This section looks for a crystal among 13 crystals that contain molybdenum whose elastic constant C11 is 336 GPa, within 10 GPa. Candidates are calculated one after another with PET-OMat-S in UPET 0.3.1. Earlier calculations give the formation energy for every candidate, as listed here.

```
candidate           formation energy (eV/atom)
VMo3 (Fm-3m)                           −0.0948
HfMoN2 (P-3m1)                         −0.8947
NbMo2 (P-3m1)                          −0.0721
TaW2MoCN3 (P3m1)                       −0.4750
Hf2NbMoN4 (P3m1)                       −1.0275
Ta2WMo3C3N3 (P31m)                     −0.3456
WMoN2 (I4mm)                           −0.2311
MoSi2 (P6_222)                         −0.4488
Hf2WMoN4 (P4mm)                        −0.9624
Co5Mo3 (R32)                            0.1280
TaW2Mo (F-43m)                         −0.1073
TiAl5WMo (P4/mmm)                      −0.1697
TaNbW2Mo4 (R-3m)                       −0.1143
```

Among crystals that contain molybdenum, a higher formation energy has mostly gone with a lower elastic constant C11 in earlier results, and the search uses this as a guide.

The search begins with MoSi2, which gives 381 GPa.

The result exceeds the target. Moving to a higher formation energy, the next candidate is Ta2WMo3C3N3 (−0.3456 eV/atom), which gives 553 GPa.

This does not fit the rule of thumb: the result for Ta2WMo3C3N3 is further from the target, showing that formation energy alone does not settle it. The search continues. With the result too high, Co5Mo3 follows, having a higher formation energy of 0.1280 eV/atom. It gives 308 GPa.

Too low. The search turns to NbMo2, whose formation energy of −0.0721 eV/atom is lower, and finds 332 GPa.

This is the crystal that was looked for, so the search ends here.